Goal for ZrTiVN3 (P3m1): find the strain along [1-100] under uniaxial stress that gives a density of 6.35 g/cm³, to within 0.01 g/cm³. Runs are done in VASP 6.6.1 at the r2SCAN level. Runs can be done only at -1.6, -0.8, 0, +0.8 and +1.6 %.

At 0 % the result is 6.37 g/cm³. Current value too high. As stretching a crystal usually lowers its density, +1.6 % is the setting to try now. It gives 6.32 g/cm³. On a linear estimate the target lies at about +0.64 %. The closest setting that can be run is +0.8 %: 6.35 g/cm³. That is within the tolerance of the target, so the search stops here.